**Searching crystals that contain vanadium for a target mean nearest-neighbour distance**

This section searches 17 crystals that contain vanadium for a mean nearest-neighbour distance of 2.26 Å within 0.03 Å. Each candidate is calculated in turn with PBE in SIESTA.

The mean atomic mass of each candidate is already known and appears in the following table.

\begin{tabular}{lrr}
\hline
candidate & structure & mean atomic mass (u) \\
\hline
VMoAs2 & P3m1 & 74 \\
VMoO5 & I4mm & 32 \\
TiV3O8 & Immm & 27 \\
Zr2HfVN4 & P4mm & 58 \\
TiVSi4 & F222 & 35 \\
VAg3O4 & C2/c & 55 \\
Ta3VS10 & Cm & 65 \\
TiNbV2O8 & Cmmm & 31 \\
TaVW2 & P2/m & 150 \\
VMnO3 & R-3 & 31 \\
VN & rock salt & 32 \\
Ba2VBiO6 & I4/m & 63 \\
Ta2V3Mo3 & Pmm2 & 100 \\
TaVN2 & Imm2 & 65 \\
Cs2SrV4O12 & P4/mmm & 39 \\
TaVO4 & Cmmm & 49 \\
HfTi2VSi4 & Pmm2 & 55 \\
\hline
\end{tabular}

Earlier results for crystals that contain vanadium show that those with a higher mean atomic mass mostly have a larger mean nearest-neighbour distance. This guides the choice of candidates.

The first candidate is TiV3O8, and its mean nearest-neighbour distance comes out as 1.92 Å.

The value falls short of the target, so we move to Ba2VBiO6, whose mean atomic mass of 63 u is higher. It gives 2.14 Å.

The last two results, joined by a straight line, point to a mean atomic mass of about 83 u. Among the candidates left, VMoAs2 with 74 u is nearest, and its result is 2.54 Å.

The value exceeds the target, so we move to Ta3VS10, whose mean atomic mass of 65 u is lower. It gives 2.28 Å.

The result matches the target within the tolerance, which identifies this crystal as the one sought.